This section determines the share of S replaced by Se that brings the mean nearest-neighbour distance of PtS2 (single layer) to 2.4478 Å within 0.0060 Å. The calculations use GFN1-xTB in tblite 0.8.0. We can run the calculation only at 0, 37.5, 62.5, 75 and 100 %.

The first run, at 75 %, gives 2.4847 Å.
We are above the target but cannot yet tell which way to move, so we calculate at 37.5 % as well. This gives 2.4453 Å.
The result is close enough to the target of 2.4478 Å, so no further run is needed.
Interpolating between the runs, we expect exactly 2.4478 Å at about 39.9 %.